Choosing the share of B replaced by Al for BN (single layer) to reach a set electron affinity

Which share of B replaced by Al gives BN (single layer) an electron affinity of 1.65 eV, within 0.06 eV? To find out, we ran HSE06 calculations in Quantum ESPRESSO at several settings. These calculations start from structures that had previously been relaxed with PBEsol. The available settings for this search are 0, 25, 50, 75 and 100 %, so the answer has to be taken from these alone.

We begin at 0 %, which yields 0.95 eV. Since the value from the first run is too low and that run already used the end of the range, every remaining candidate lies on one side. The next candidate, 50 %, gives 1.65 eV. The search is therefore complete after two runs.